We search for the biaxial strain in the (001) plane that brings the density of states near the Fermi level of BaSrRuO4 (I4mm) to 0.54 states/eV per atom ± 0.01 states/eV per atom, using PBE in CP2K. Runs are restricted to -1, 0, +1 and +2 %, with no intermediate settings possible.

The search begins at 0 %, with a result of 0.58 states/eV per atom. The value is above the target. To see the direction of change, the next run is at +2 %, which gives 0.69 states/eV per atom. The last two runs, joined by a straight line, point to about -0.7 %. At -1 %, the nearest setting available, the result is 0.53 states/eV per atom. That matches the target of 0.54 states/eV per atom within the tolerance, and the search stops here.